# Looking for the right ionisation energy among films with (010) faces

The question is which of 10 films with (010) faces reaches an ionisation energy of 4.503 eV, give or take 0.070 eV. Each candidate gets its own PBE calculation in the unnamed code. For each candidate, the band gap is already known from earlier calculations, as shown in the table.

<table>
<tr><th>candidate</th><th>crystal structure</th><th>film</th><th>band gap (eV)</th></tr>
<tr><td>YGaIn2N4(010)</td><td>Cm</td><td>5.4 Å</td><td>0.5</td></tr>
<tr><td>YScAlInN4(010)</td><td>Cm</td><td>3.5 Å</td><td>1.5</td></tr>
<tr><td>ScAl2InO6(010)</td><td>P2_1/c</td><td>7.7 Å</td><td>1.6</td></tr>
<tr><td>MgCd4Te4S(010)</td><td>Cm</td><td>9.1 Å</td><td>1.6</td></tr>
<tr><td>ScAlGaN3(010)</td><td>C2/c</td><td>13.9 Å</td><td>1.4</td></tr>
<tr><td>TaNbO5(010)</td><td>P2_1/m</td><td>9.6 Å</td><td>2.1</td></tr>
<tr><td>AlBN2(010)</td><td>Pmc2_1</td><td>15.1 Å</td><td>2.1</td></tr>
<tr><td>SiGe(010)</td><td>Amm2</td><td>9.9 Å, H-capped</td><td>1.0</td></tr>
<tr><td>AlGa4InN6(010)</td><td>Cm</td><td>14.7 Å</td><td>1.6</td></tr>
<tr><td>Ga3As2P(010)</td><td>Imm2</td><td>6.0 Å</td><td>0.5</td></tr>
</table>

In films with (010) faces, the trend from earlier results is that the ionisation energy is mostly higher where the band gap is larger. We'll let that guide the choice. We begin with ScAl2InO6(010) and get an ionisation energy of 5.869 eV. Too high. Next is YGaIn2N4(010), whose band gap is smaller at 0.5 eV, and it gives 4.447 eV. So this is the crystal we were looking for.